## Searching crystals that contain selenium for a given Debye temperature

Which of 13 crystals that contain selenium has a Debye temperature of 175 K, within 5 K? This is answered by calculating the Debye temperature of one candidate at a time, with PET-OMat-S+D3(BJ) in UPET.

The following table collects the mean nearest-neighbour distance of the candidates, as found in earlier calculations.

| candidate | structure | mean nearest-neighbour distance (Å) |
|---|---|---|
| Zn3CdTe2SeS | P3m1 | 2.514 |
| Cd3TeSeS | P3m1 | 2.642 |
| Mg2Cd2HgSe5 | C2 | 2.589 |
| Cd4TeSe2S | Pm | 2.619 |
| Cd4Te2SeS | Pmm2 | 2.654 |
| ZnHgSe2 | Cm | 2.511 |
| MgZn3Be2Se6 | P31m | 2.329 |
| Ga4SeC2S | I-4 | 2.104 |
| ZnAlCuSe3 | Cm | 2.387 |
| Hg2TeSe | R3m | 2.716 |
| LiGeBSe4 | I-4 | 2.178 |
| Na2MgSe2 | Ibam | 2.673 |
| Mg5TeSe4 | I-4m2 | 2.589 |

Among crystals that contain selenium, earlier results suggest that the Debye temperature mostly falls as the mean nearest-neighbour distance rises. The search uses this to choose the next candidate.

The first candidate is MgZn3Be2Se6, and its Debye temperature comes out as 303 K.

Too high, so the next choice is Cd3TeSeS, whose mean nearest-neighbour distance is larger (2.642 Å). The result is 172 K.

With this result the search is complete. It took two runs in total.